At which pressure does GeSb2Te2Se2 (R-3m) have a lattice parameter c of 37.03 Å, within 0.06 Å? This is determined with MACE-MPA-0 calculations in MACE 0.3.16. The answer must come from runs at 0, 1, 2, 3 and 4 GPa, since these are the only settings that can be computed.

A first calculation at 0 GPa yields 38.22 Å. The current value is too high, and pressure usually shortens the lattice parameters. The search therefore moves to 2 GPa. The result there is 37.45 Å. A straight-line estimate gives about 3.1 GPa. The nearest setting, 3 GPa, yields 37.19 Å. The last two runs, joined by a straight line, meet the target at roughly 3.6 GPa. The next run is at 4 GPa: 37.00 Å. That meets the target within the tolerance. The search stops here after four runs.